Which of 12 crystals of space group P4/nmm has a maximum zone-centre phonon frequency without LO shift of 881.42 cm⁻¹, within 30.00 cm⁻¹? To find out, we calculate the maximum zone-centre phonon frequency without LO shift for one candidate after another with PBEsol in VASP. For each candidate, the mean nearest-neighbour distance is known from earlier work, and the table below summarises it.

```
candidate  mean nearest-neighbour distance (Å)
KZnSb                                    2.993
PbSnS2                                   2.864
BaZnAsF                                  2.589
KLaTiO4                                  2.110
NbPO5                                    1.603
CsNaSe                                   2.983
MoSbN                                    2.112
SrZnAsF                                  2.512
NaHgAs                                   2.876
MgAuP                                    2.594
CaZnAsF                                  2.442
TaMoN                                    2.169
```

Among crystals of space group P4/nmm, a larger mean nearest-neighbour distance has mostly gone together with a lower maximum zone-centre phonon frequency without LO shift in earlier results. We use this to choose the next candidate. The first candidate is NbPO5, and its maximum zone-centre phonon frequency without LO shift comes out as 1146.48 cm⁻¹. The target lies below this value. The next crystal should have a larger mean nearest-neighbour distance, and KLaTiO4, at 2.110 Å, is chosen. Its result is 861.74 cm⁻¹. With this result the search is complete, as this crystal is the one we set out to find.